Question: at what pressure does the density of In3SbP2 (I-4m2) reach 5.355 g/cm³, within 0.020 g/cm³? I answered this with PBE+D4 calculations in CP2K. Only 0, 1.5, 3 and 4.5 GPa can be run, and nothing in between.

Starting at 0 GPa gives 5.090 g/cm³.

Current result: too low. Pressure raises the density, so the correction points one way, and 3 GPa is the next run. It gives 5.345 g/cm³.

This meets the target within the tolerance. Total: two runs.